Tuning the volume per atom of SiGe (Amm2) by biaxial strain in the (100) plane

Goal: find the biaxial strain in the (100) plane that brings the volume per atom of SiGe (Amm2) to 23.945 Å³, give or take 0.060 Å³. Method: GFN1-xTB, code: tblite 0.8.0. The setup allows runs at -1.2, 0, +1.2 and +2.4 % and at nothing in between.

At −1.2 % the result is 22.800 Å³. The value so far is too low. Since stretching a crystal usually gives it more volume, the next setting to try is 0 %, which gives 23.145 Å³. A straight line through the last two runs reaches the target at about +2.8 %. The nearest setting we can use is +2.4 %, and it gives 23.907 Å³. That is within the tolerance, so the search ends here.